The aim is to identify, among 9 films with (10-10) faces, one whose surface energy equals 0.97 J/m² within 0.06 J/m². Each candidate is calculated separately in VASP using PBEsol.

For each candidate, the mean nearest-neighbour distance is available from earlier work and appears in the table below.

| candidate | crystal structure | film | mean nearest-neighbour distance (Å) |
|---|---|---|---|
| MnCoS2(10-10) | P-3m1 | 5.7 Å | 2.22 |
| IrSn(10-10) | NiAs type | 13.8 Å | 2.65 |
| LuSc2N3(10-10) | P-3m1 | 11.2 Å | 2.12 |
| ScGaN2(10-10) | R-3m | 3.6 Å | 1.97 |
| HfTiN2(10-10) | P-3m1 | 7.9 Å | 2.12 |
| Pt2Ge(10-10) | P-62m | 11.8 Å | 2.48 |
| HgS(10-10) | P6_3mc | 7.2 Å | 2.39 |
| NiPdSi(10-10) | P-62m | 5.3 Å | 2.31 |
| Y(10-10) | hcp | 6.2 Å | 3.34 |

In earlier results for films with (10-10) faces, those with a larger mean nearest-neighbour distance have, for the most part, a lower surface energy. The selection of candidates takes this into account.

HfTiN2(10-10) is taken as the starting candidate, and its surface energy is found to be 1.90 J/m². With the value too high, Pt2Ge(10-10) is chosen next for its larger mean nearest-neighbour distance of 2.48 Å. The calculation returns 1.58 J/m². That is too high, so the next candidate has a larger mean nearest-neighbour distance: IrSn(10-10), at 2.65 Å. It gives 1.37 J/m². Too high, so Y(10-10) is tried next, with a larger mean nearest-neighbour distance of 3.34 Å. Its result is 1.01 J/m². With this result inside the tolerance, the crystal sought has been found after four runs.